Sought here is the strain along [0001] under uniaxial stress at which WMo2 (CdI2 type) attains a volume per atom of 15.71 Å³, within 0.01 Å³, as calculated with EAM in LAMMPS. Calculations can only be run at -1.5, 0, +1.5 and +3 %.

The first run, at +3 %, gives 15.97 Å³. It is known that stretching a crystal usually gives it more volume. As the current value is too high, the next setting is 0 %, and it gives 15.80 Å³. A straight line through the last two runs reaches the target at about −1.6 %. The nearest available setting is −1.5 %, which gives 15.71 Å³. Since the result falls within the tolerance of the target, the search ends.